NiCuRu (Imm2): the pressure required for a given change in volume per atom

Calculations with SCAN in VASP were used to find the pressure at which NiCuRu (Imm2) has a change in volume per atom of −2.3 %, within 0.2 %. The answer has to be looked for among 2.5, 5, 7.5 and 10 GPa, since runs are possible at these settings only.

A value of −3.7 % was obtained from the first run, at 10 GPa. Since the first run already used an extreme setting and its value came out too low, the search could only continue in one direction. The next run was made at 5 GPa, which gave −1.9 %. The results at 5 GPa and 10 GPa lie on either side of the target. A run at 7.5 GPa, in between, gave −2.9 %. No setting was found that meets the tolerance. The target of −2.3 % lies between the results for the neighbouring settings 5 GPa and 7.5 GPa, but neither is close enough. The closest is 5 GPa, with −1.9 %. A straight line between the two results reaches the target at about 6.0 GPa.